# Searching crystals that contain sulfur for a target minimum direct gap

We want to find, among 10 crystals that contain sulfur, one with a minimum direct gap of 0.912 eV, give or take 0.030 eV. Candidates are calculated one after another with LDA in VASP. For the structures, we used geometries relaxed with r2SCAN+rVV10.

For every candidate, the mean atomic mass is known in advance and is listed below.

| candidate | mean atomic mass (u) |
|---|---|
| Sn2SeS (Pmn2_1) | 87.11 |
| WMoSeS3 (Pm) | 75.82 |
| WMo3S8 (Pmm2) | 60.68 |
| ScGe2SbS5 (P3m1) | 52.48 |
| WMoTeS3 (P2_1/m) | 83.93 |
| Ge2SeS (Pmn2_1) | 64.07 |
| PtSnSe2S2 (C2/m) | 89.31 |
| PtSn2Se3S3 (Cm) | 85.07 |
| H2C9S2I2N2 (P-1) | 26.83 |
| Pb2SeS (P4/nmm) | 131.36 |

Previous results for crystals that contain sulfur point to a trend: a higher mean atomic mass mostly comes with a smaller minimum direct gap. The search follows this trend.

Starting with PtSn2Se3S3, the result is 1.086 eV.

Too high, then, so we look for a higher mean atomic mass and pick PtSnSe2S2 (89.31 u). The result is 0.895 eV.

That makes this the crystal we were after, and the search is complete.